# Selection of a crystal by longitudinal speed of sound from crystals of three elements

The task was to identify which of 15 crystals of three elements has a longitudinal speed of sound of 6.927 km/s within 0.100 km/s. The longitudinal speed of sound was computed successively for individual candidates with MACE-MPA-0 in MACE. The mean atomic mass of each candidate is already known and is listed below.

| candidate | mean atomic mass (u) |
|---|---|
| Ni3RuSi4 (Pm) | 48.69 |
| Hf2Ta3N5 (R-3m) | 96.99 |
| FeNi2Mo (Pmmm) | 67.30 |
| Mg4ZnSe5 (C2/m) | 55.75 |
| ScHfSi (P6_3/mmc) | 83.84 |
| ZnSiN2 (P3m1) | 30.37 |
| Ca2MgO3 (P-3m1) | 25.41 |
| LiRu2W (Heusler) | 98.23 |
| Co4Ni5Mo3 (P4/mmm) | 68.09 |
| Al2CoRu (I4/mmm) | 53.49 |
| SiGe2C3 (Cm) | 34.90 |
| RuAsP (Pmn2_1) | 68.99 |
| AlGaSe3 (Cc) | 66.72 |
| In2PN (P-4m2) | 68.66 |
| AlFe2Mo (Heusler) | 58.66 |

For crystals of three elements, earlier results indicate that the longitudinal speed of sound is mostly lower where the mean atomic mass is higher. The search made use of this relation.

The calculation for AlGaSe3, taken first, gives 3.731 km/s. As the result falls short of the target, we turned to a crystal with a lower mean atomic mass, namely Ca2MgO3 (25.41 u), which yields 8.008 km/s. A straight line through the two most recent results meets the target at a mean atomic mass near 35.85 u. The nearest remaining candidate, SiGe2C3 with 34.90 u, gives 6.885 km/s. This crystal thus satisfies the target of 6.927 km/s within the tolerance and is the one sought.